Finding the share of In replaced by Al that gives Ga5In3As8 (Cm) a target lattice parameter a

At which share of In replaced by Al does the lattice parameter a of Ga5In3As8 (Cm) come to 13.316 Å, within 0.020 Å? Calculations with LDA in CP2K answer the question. Runs exist only at the following settings: 0, 33.3, 66.7 and 100 %.

We start at 100 % and obtain 13.190 Å. The search opens at the extreme setting, and the result falls short of the target. Settings on one side are all that is left, and the next run, at 33.3 %, yields 13.430 Å. From a linear estimate through the last two points, the target lies near 65 %. We take 66.7 %, the nearest setting, and get 13.303 Å. The result is close enough to the target, and no further run is needed.

The table below lists every run described above, in the order we made them.

```
share replaced (%)   a (Å)
100                 13.190
33.3                13.430
66.7                13.303
```